Looking through crystals of three elements for a suitable Young's modulus

Using MACE with MACE-MPA-0, the Young's modulus is calculated for one candidate at a time, to find which of 10 crystals of three elements has a value of 106 GPa, within 10 GPa.

The table below lists the volume per atom of each candidate, taken from earlier calculations.

```
candidate        volume per atom (Å³)
EuZnS2 (R-3m)                   20.95
Al4NiCu (C2/m)                  13.91
Cd5SeS4 (Immm)                  21.43
HfNb5N6 (P-6m2)                 10.96
Ba3GeO (Pm-3m)                  31.43
Ga5As4P (R3m)                   23.05
Hf4NbN5 (R-3m)                  11.54
NiCu5O8 (R-3m)                  10.24
In6PN5 (Cm)                     17.51
TaNbMo (P3m1)                   17.26
```

Among crystals of three elements, the Young's modulus has mostly been found to decrease as the volume per atom becomes larger in earlier results, so this helped decide which candidate to try next.

The first candidate is Ba3GeO, and its Young's modulus comes out as 56 GPa. This is too low, so the next candidate has a smaller volume per atom: Ga5As4P, with 23.05 Å³. It gives 93 GPa. A linear estimate points to a volume per atom of about 20.11 Å³. Among the remaining crystals, EuZnS2 is closest (20.95 Å³). For it, 42 GPa is found. With EuZnS2, the value moved away from the target instead of closer, which shows that the volume per atom does not decide everything. The search therefore continues. Since the result is below the target, a crystal with a smaller volume per atom is chosen next. This is In6PN5, whose volume per atom is 17.51 Å³, and it gives 101 GPa. This is within the tolerance of the target, so this crystal is the one that was looked for.